Among 11 crystals of space group R-3m, one with a maximum zone-centre phonon frequency without LO shift of 324.4 cm⁻¹ within 20.0 cm⁻¹ is sought. PBEsol calculations in the unnamed code, one candidate at a time. Known volumes per atom of the candidates, taken from earlier calculations, are listed below.

```
candidate  volume per atom (Å³)
ZrTaSi2                    17.7
Al2PN                      11.8
Ba2N                       33.3
BaHgS2                     37.8
YSc2Al2N5                  10.6
Zn3In2                     20.0
Al4C3                      11.5
CuAgBr2                    20.4
Ir3Sn2S2                   17.8
VSnO2                      13.3
Ca2NCl                     18.5
```

Among crystals of space group R-3m, those with a larger volume per atom have mostly had a lower maximum zone-centre phonon frequency without LO shift in earlier results, which guides the search. For YSc2Al2N5, the first candidate, maximum zone-centre phonon frequency without LO shift is 702.9 cm⁻¹. The result is too high, which points to a larger volume per atom. The next candidate is therefore Ba2N, with a volume per atom of 33.3 Å³, and it gives 319.6 cm⁻¹. Close enough to 324.4 cm⁻¹, so this is the crystal sought.